Task: among 10 crystals that contain nitrogen, find one with an effective hole mass of 0.42 mₑ ± 0.05 mₑ. Each candidate is calculated separately with GLLB-SC in GPAW 26.7.0. Geometries come from an earlier relaxation with PBEsol. Previous calculations provide the minimum direct gap for each candidate, shown in the table.

```
candidate         minimum direct gap (eV)
YScGaInN4 (P2/m)                      0.9
Al3BN4 (C2/m)                         5.0
TiCdN2 (R-3m)                         2.4
Ga3AlN4 (I-42m)                       3.8
YAl2Ga4InN8 (Pm)                      2.7
Zr3Ge3N8 (R-3m)                       3.1
CuPN2 (I-42d)                         4.1
Hf3Si3N8 (R3)                         4.9
NaN3 (C2/m)                           6.7
Si3N4 (P31c)                          7.4
```

Earlier results for crystals that contain nitrogen show that those with a larger minimum direct gap mostly have a larger effective hole mass. This guides the choice of candidates.

Ga3AlN4 comes first and gives 0.48 mₑ.

Since that is too high, Zr3Ge3N8, with a smaller minimum direct gap of 3.1 eV, is next. Result: 0.79 mₑ.

Zr3Ge3N8 gives a result further from the target than its minimum direct gap would suggest. The minimum direct gap is not all that counts, and the search goes on. Since that is too high, TiCdN2, with a smaller minimum direct gap of 2.4 eV, is next. Result: 0.41 mₑ.

The crystal fits the target 0.42 mₑ. The search is finished.